Which of the 14 crystals of space group Pm-3m that contain nitrogen has a maximum zone-centre phonon frequency without LO shift of 559.59 cm⁻¹, give or take 8.00 cm⁻¹? I checked one candidate at a time with PBEsol calculations in the unnamed code. The table below collects the bulk modulus of the candidates from earlier calculations.

```
candidate,bulk modulus (GPa)
HfTi3CN3,286
La3ScN,61
Sc3TiN4,234
Zr3HfCN3,266
HfNb3CN3,318
NbSi3N4,206
HfIn3N4,182
Sc3HfN4,236
Y3CdN,88
Zr3HfN4,274
Sc3ZrN4,232
Hf3SiN4,243
Sc3NbN4,248
Y3CuN,90
```

To choose, I relied on what earlier results show for crystals of space group Pm-3m that contain nitrogen: where the bulk modulus is higher, the maximum zone-centre phonon frequency without LO shift is mostly higher too. Starting with Zr3HfN4, I got a maximum zone-centre phonon frequency without LO shift of 509.06 cm⁻¹. To bring the value up, I chose HfNb3CN3, with a higher bulk modulus of 318 GPa, and it gave 563.51 cm⁻¹. That matches the target of 559.59 cm⁻¹, so the search among the crystals ended here after two runs.